Choosing the pressure at which Ba3ZnP2O (P4/mmm) attains a required volume per atom

We want the pressure at which Ba3ZnP2O (P4/mmm) has a volume per atom of 29.830 Å³, within 0.200 Å³. To find it, runs are made with MACE-MPA-0 in MACE. A run may be requested at 0, 1.5, 3 and 4.5 GPa, but not at any other setting.

We begin at 4.5 GPa, which gives 27.930 Å³. The current value is too low. It is known that pressure lowers the volume per atom, so the appropriate next step is 1.5 GPa, for which the value is 29.840 Å³. The result falls within the tolerance, so no further runs are needed. In all, two runs were made. To reach 29.830 Å³ exactly, interpolation between the runs suggests a setting of about 1.52 GPa.